Among 10 crystals of two elements, the workflow seeks one with a minimum direct gap within 0.10 eV of 2.89 eV, calculating the minimum direct gap with HSE06 in the unnamed code for one candidate at a time.

The table lists the mean nearest-neighbour distance for each candidate, taken from earlier calculations.

```json
[
  {"candidate": "Mg3N2", "structure": "P6_3/mmc", "mean nearest-neighbour distance (Å)": 2.0635},
  {"candidate": "Ga2O3", "structure": "C2/m", "mean nearest-neighbour distance (Å)": 1.8627},
  {"candidate": "ZrO2", "structure": "P4_2/mnm", "mean nearest-neighbour distance (Å)": 2.0989},
  {"candidate": "CaC2", "structure": "C2/m", "mean nearest-neighbour distance (Å)": 1.6836},
  {"candidate": "Al2Ru", "structure": "Fddd", "mean nearest-neighbour distance (Å)": 2.5596},
  {"candidate": "ZnP2", "structure": "Pna2_1", "mean nearest-neighbour distance (Å)": 2.2383},
  {"candidate": "TeO3", "structure": "R-3c", "mean nearest-neighbour distance (Å)": 1.9048},
  {"candidate": "Ta2Se5", "structure": "C2/c", "mean nearest-neighbour distance (Å)": 2.4213},
  {"candidate": "Cu3As", "structure": "ReO3 type", "mean nearest-neighbour distance (Å)": 2.2967},
  {"candidate": "SnO2", "structure": "rutile", "mean nearest-neighbour distance (Å)": 2.0587}
]
```

Within crystals of two elements, candidates with a larger mean nearest-neighbour distance have mostly shown a smaller minimum direct gap in earlier results, which directs the selection. First, Cu3As is calculated. Its minimum direct gap is 1.72 eV. Too low. A candidate with a smaller mean nearest-neighbour distance is next, SnO2 (2.0587 Å), which gives 2.93 eV. This is the crystal being looked for. The search ends after two runs.